Selecting from crystals with the fcc structure by transverse speed of sound

The target is a transverse speed of sound of 2.543 km/s, within 0.070 km/s. The candidates are 10 crystals with the fcc structure. Each run uses PBEsol in ABINIT 10.8.3 on one candidate.

For each candidate, the mean nearest-neighbour distance is already known from previous calculations. The table collects these values.

| candidate | mean nearest-neighbour distance (Å) |
|---|---|
| Ir | 2.7102 |
| Ag | 2.8666 |
| Ca | 3.8573 |
| Ti | 2.8691 |
| Pd | 2.7398 |
| Co | 2.4535 |
| Al | 2.8412 |
| Cu | 2.5176 |
| Au | 2.8843 |
| Rh | 2.6746 |

Within crystals with the fcc structure, the transverse speed of sound is mostly lower where the mean nearest-neighbour distance is larger. This rule from earlier results directs the search.

1. A first calculation for Ag yields a transverse speed of sound of 1.801 km/s.
2. This is below the target. The next crystal is Cu, whose mean nearest-neighbour distance of 2.5176 Å is smaller. It gives 2.552 km/s.

This value is close enough to the target. No further crystal is checked.